# Which strain along [001] under uniaxial stress brings WMo5 (P4/mmm) to the target mean nearest-neighbour distance?

At which strain along [001] under uniaxial stress does the mean nearest-neighbour distance of WMo5 (P4/mmm) come to 2.7245 Å, within 0.0005 Å? We answer this with EAM calculations in LAMMPS. Calculations are only available at the following settings: -2.4, -1.6, -0.8 and 0 %.

To begin with, we calculate at 0 % and get 2.7307 Å. So far the result is too high. We know that stretching a crystal usually moves its atoms apart, and that points the search toward -0.8 %. The run with -0.8 % gave 2.7276 Å. Following a straight line through the last two runs, the target falls at about -1.60 %. So the next run is at -1.6 %, the nearest available setting, giving 2.7246 Å. That falls within the tolerance, which finishes the search after three runs.